The task is to find, among 12 crystals of space group P4mm that contain oxygen, a crystal whose mean nearest-neighbour distance is 2.1419 Å, within 0.0050 Å. Each candidate is calculated in turn with rigid-ion Morse as implemented in LAMMPS. The mean atomic mass of each candidate is already known and is listed below.

```
candidate   mean atomic mass (u)
SrTiO3                      36.7
BaCaSn2O6                   51.1
BaSrZrSnO6                  53.1
CaSnO3                      41.4
Ca2ZrTiO6                   31.5
Ba2ZrTiO6                   51.0
BaSrTiSnO6                  48.8
SrCaZrSnO6                  43.4
Ba2SrTi3O9                  43.3
MgZnO2                      30.4
Sr2ZrSnO6                   48.1
SrCaTiSnO6                  39.0
```

For crystals of space group P4mm that contain oxygen, earlier results indicate that the mean nearest-neighbour distance is mostly larger when the mean atomic mass is higher. The search makes use of this. The first candidate is SrCaZrSnO6, with a mean nearest-neighbour distance of 2.1954 Å. Because this is too high, the search moves to SrTiO3, a crystal with a lower mean atomic mass of 36.7 u. Its result is 2.1236 Å. The last two results define a straight line that reaches the target at a mean atomic mass of about 38.4 u. The nearest candidate still available is SrCaTiSnO6, with 39.0 u, and its result is 2.1135 Å. With SrCaTiSnO6, the value moves away from the target rather than toward it, showing that the mean atomic mass is not the only factor. The search goes on. With the result below the target, we continue with Ba2SrTi3O9, whose mean atomic mass is higher at 43.3 u. It gives 2.1428 Å. This value agrees with the target of 2.1419 Å within the tolerance, so this crystal is the one looked for.